Calculations with AM05 in SIESTA are carried out at several settings of biaxial strain in the (0001) plane in order to determine where the volume per atom of Ni2Pt (P-3m1) reaches 11.7 Å³, within 0.1 Å³. Calculations are available only at the following settings: -3, -2, -1 and 0 %.

An initial calculation at −1 % yields 12.0 Å³. At this stage the result is too high. It is known that stretching a crystal usually gives it more volume. The search therefore moves to −3 %, where the calculated value is 11.7 Å³. This value agrees with the target of 11.7 Å³ within the tolerance, so no further run is required.